# Finding the shear strain between [001] and [110] that gives TiTaCo2 (P4/mmm) a chosen mean nearest-neighbour distance

The aim is to find the shear strain between [001] and [110] at which the mean nearest-neighbour distance of TiTaCo2 (P4/mmm) reaches 2.5676 Å, within 0.0020 Å. Calculations with PBEsol in VASP 6.6.1 answer this. The calculations are available only at the following settings: 0, +1.2, +2.4 and +3.6 %.

Starting at 0 %, the calculation returns 2.5883 Å.

The first run was made at an extreme setting. Its result was too high. This left only the settings on one side as candidates. The next choice was +1.2 %, which gave 2.5780 Å.

A linear estimate puts the target at roughly +2.4 %. The nearest setting, +2.4 %, gives 2.5677 Å.

With this result, the target of 2.5676 Å is met within the tolerance. The search is complete.